Our question: at what biaxial strain in the (100) plane does the in-plane stress of Cu2HgGeS4 (I-42m) reach 0.886 GPa, within 0.200 GPa? We answer it with r2SCAN calculations in the unnamed plane-wave code. Runs are possible at -2, -1, +1 and +2 %, and at no other setting.

First try: -2 %. This gives -1.657 GPa. Physics tells us that more stretching needs more tensile stress. The value is too low, so we step to -1 %. The result is -0.817 GPa. Draw a straight line through the last two runs. It reaches the target at about +1.0 %. The nearest available setting is +1 %. It gives 0.787 GPa. That meets the tolerance. No further runs are needed.

Below, each run appears once, in the order in which it was made.

```
strain (%)  in-plane stress (GPa)
-2                         -1.657
-1                         -0.817
1                           0.787
```